The question is which biaxial strain in the (0001) plane brings the strain normal to the plane of Ta2Nb3C5 (R-3m) to 0.7 %, within 0.1 %. It is answered with PBE in CP2K. The data set covers -1, -0.5, +0.5 and +1 % and no other settings.

We start at -0.5 %. This gives 0.4 %.

The current value is too low. The next setting is -1 %, because a crystal that is stretched in a plane usually gets thinner across it. The result is 0.7 %.

This is within the tolerance. The search ends here.